### Substitution energy screening of point defects in crystals that contain antimony

The task is to find which of 14 point defects in crystals that contain antimony has a substitution energy of 1.91 eV, within 0.10 eV. We calculate the substitution energy one candidate at a time with r2SCAN+rVV10 in the unnamed plane-wave code. The table below lists the distance to the site's neighbours of each candidate from earlier calculations.

| candidate | crystal structure | defect | mean distance to neighbours (Å) |
|---|---|---|---|
| ScGaInSb3 | I4mm | Hg-doped, cell of 30 atoms | 2.9941 |
| NaCdSb | Pnma | In-doped, cell of 24 atoms | 2.9300 |
| NbGa2SbO8 | Cm | Sn-doped, cell of 48 atoms | 2.0508 |
| SnSb2Te4 | R-3m | Al-doped, cell of 28 atoms | 2.9423 |
| GeSb2Te2Se2 | – | P-doped, sheet, cell of 28 atoms | 2.6316 |
| InSb | zinc blende | As-doped, cell of 32 atoms | 2.6716 |
| GeSb4Te6S | P-3m1 | Hg-doped, cell of 48 atoms | 3.0839 |
| Al8SbAs7 | C2 | Sn-doped, cell of 32 atoms | 2.7010 |
| GeSb2Te4 | R3m | I-doped, cell of 28 atoms | 3.1936 |
| Sb2S3 | Pnma | C-doped, cell of 40 atoms | 2.1734 |
| Ge4Sb2Te7 | R-3m | Bi-doped, cell of 52 atoms | 2.9444 |
| Ge2Sb4Te7Se | Cm | Bi-doped, cell of 28 atoms | 3.0989 |
| Sb | R-3m | Fe-doped, cell of 32 atoms | 2.6883 |
| ScGeSbTe4 | R3m | Sn-doped, cell of 28 atoms | 3.1246 |

Among point defects in crystals that contain antimony, those with a larger distance to the site's neighbours mostly have a lower substitution energy, according to earlier results. We use this to choose the next candidate.

First, Hg-doped GeSb4Te6S yields 0.38 eV.

Too low. The next choice is Fe-doped Sb, with a smaller distance to the site's neighbours of 2.6883 Å, and it returns 2.47 eV.

A linear estimate places the target at about 2.7943 Å in distance to the site's neighbours, so we run Sn-doped Al8SbAs7, whose distance to the site's neighbours of 2.7010 Å is nearest. The result is 1.91 eV.

This crystal satisfies the target of 1.91 eV within the tolerance, and the search closes after three runs.